Setting the mean nearest-neighbour distance of NiGe (Pnma) by adjusting the share of Ni replaced by Pd

The task is to find the share of Ni replaced by Pd at which NiGe (Pnma) has a mean nearest-neighbour distance of 2.326 Å, to within 0.008 Å. The mean nearest-neighbour distance is calculated with r2SCAN in the unnamed code. The available settings are 0, 25, 50, 75 and 100 %, and no other values can be run.

The first run, at 100 %, gives 2.493 Å. Next comes 50 %, which gives 2.412 Å. It is chosen because the first run, made at the extreme setting, gave a value that was too high, so only settings on the opposite side are left to try. The direction was right, the step too short. A run at 0 %, further in the same direction, gives 2.324 Å. That result is close enough to 2.326 Å, and the search stops after three runs.

To close, the runs are gathered in one table, kept in the order in which they were made.

```
share replaced (%)  mean nearest-neighbour distance (Å)
100                                               2.493
50                                                2.412
0                                                 2.324
```